Which of 10 crystals of space group P31m has a band gap of 1.2 eV, within 0.1 eV? The band gap is calculated with WC in SIESTA, one candidate at a time.

The following table lists the mean nearest-neighbour distance of each candidate, taken from earlier calculations.

```
candidate    mean nearest-neighbour distance (Å)
In6SbAs2P3                                2.6017
ScIn5N6                                   2.1393
Al2Ga3InN6                                1.9383
ZnCd5Te6                                  2.7254
Al5GaN6                                   1.9013
AlIn5N6                                   2.0551
LiAl3Ag2Te6                               2.7622
AlGa3In2N6                                1.9591
MgZn2Si3N6                                1.7870
Zn6Te3Se2S                                2.4361
```

Since earlier results for crystals of space group P31m show that those with a larger mean nearest-neighbour distance mostly have a smaller band gap, the mean nearest-neighbour distance of each candidate offered a guide to where its band gap would lie.

The first candidate is ScIn5N6, and its band gap comes out as 0.7 eV. The result is too low. Turning to a smaller mean nearest-neighbour distance, the next candidate is AlGa3In2N6 (1.9591 Å), which gives 1.2 eV. This crystal is the one that was looked for, and the search ends after two runs.